**In search of the right biaxial strain in the (0001) plane: the volume per atom of SiGe2Sn (P3m1)**

My question here is simple: what biaxial strain in the (0001) plane brings the volume per atom of SiGe2Sn (P3m1) to 25.83 Å³, give or take 0.06 Å³? To find out, I ran PET-OMAD-S calculations in UPET. Only the following settings could be computed: 0, +1, +2 and +3 %.

At 0 %, the result is 24.72 Å³. So far the value was too low. It is well established that stretching a crystal usually gives it more volume, so the next setting to try was +2 %, and it gave 25.48 Å³. The linear estimate from the last two runs is about +2.9 %. The nearest setting I can use is +3 %, which gives 25.86 Å³. This falls within the tolerance, and I stopped there.